Finding the strain along [11-20] under uniaxial stress that gives AlGaCu2O4 (P-3m1) a chosen transverse strain

The question here is at which strain along [11-20] under uniaxial stress the transverse strain of AlGaCu2O4 (P-3m1) reaches −0.227 %, within 0.020 %. I answered it with SevenNet-0 calculations in SevenNet. The set of possible settings is -1, -0.5, +0.5 and +1 %, and no others can be run.

The search begins at −1 %. Here the result is 0.223 %. So far the result is too high. Since a crystal that is stretched in one direction usually shrinks across it, the next setting should be +0.5 %. The run with +0.5 % gives −0.111 %. Following a straight line through the last two points, the target lies near +1.02 %. The next run is therefore at +1 %. It gives −0.221 %. This is within the tolerance. The search is complete.